Going through crystals that contain gallium to match an elastic constant C11

Here we have 14 crystals that contain gallium, and we want the one whose elastic constant C11 is 247.6 GPa, give or take 10.0 GPa. The elastic constant C11 of each candidate gets calculated with SevenNet-l3i5 in SevenNet, one after the other. From earlier calculations we already know the volume per atom of each candidate:

```
candidate    structure  volume per atom (Å³)
Al3Ga3SbAs5       P3m1                24.831
GaSbO4          P3_121                16.378
LaGa3B4O12         R32                10.245
Ga4P3N           P-43m                18.136
GaHgSbS            R3m                28.594
AlGa2AsN4        P-42m                12.169
Mg4Ga2O7      P6_3/mmc                11.582
Lu6AlGaO12         R-3                12.688
ScGaO3          P6_3cm                11.227
Y3GaN4           P-43m                16.766
Y2ScGaN4        I4/mmm                13.055
Ga2CO              R3m                12.821
AlGaCoPd          P4mm                13.405
GaNi6Sn          P-6m2                12.213
```

So for crystals that contain gallium, earlier results say the volume per atom and the elastic constant C11 mostly move in opposite directions. A larger volume per atom tends to mean a lower elastic constant C11, and we pick on that basis.

The search opens with Y3GaN4, with an elastic constant C11 of 147.2 GPa. Below the target. Next is ScGaO3, whose volume per atom is smaller at 11.227 Å³, giving 254.5 GPa. Here we have it: this crystal is the one we wanted.